Question: which of 9 crystals of space group R3m that contain bromine has a formation energy of -1.6688 eV/atom, within 0.0300 eV/atom? The formation energy is calculated with r2SCAN in VASP, one candidate at a time. We start from known values. Earlier calculations give the following mean nearest-neighbour distance for the candidates:

| candidate | mean nearest-neighbour distance (Å) |
|---|---|
| Y2CdP2Br2 | 2.668 |
| RbScPBr | 2.882 |
| GaAuBrN | 2.354 |
| Cs2HfI3Br3 | 3.002 |
| RbYBr2Cl2 | 2.884 |
| K2SeBr3Cl3 | 2.726 |
| Cs2TiI3Br3 | 2.926 |
| CsScPBr | 2.918 |
| Y2HgP2Br2 | 2.694 |

Among crystals of space group R3m that contain bromine, earlier results link the two properties. When the mean nearest-neighbour distance is larger, the formation energy is mostly lower. The choice follows this.

The search begins with Y2HgP2Br2, whose formation energy is -1.2972 eV/atom.

Since the result is too high, the next candidate has a larger mean nearest-neighbour distance. This is RbScPBr, with 2.882 Å. Its result: -1.4850 eV/atom.

Too high. Next comes a crystal with a larger mean nearest-neighbour distance, Cs2TiI3Br3 (2.926 Å). Result: -1.6806 eV/atom.

The result is within the tolerance. The search ends with this crystal.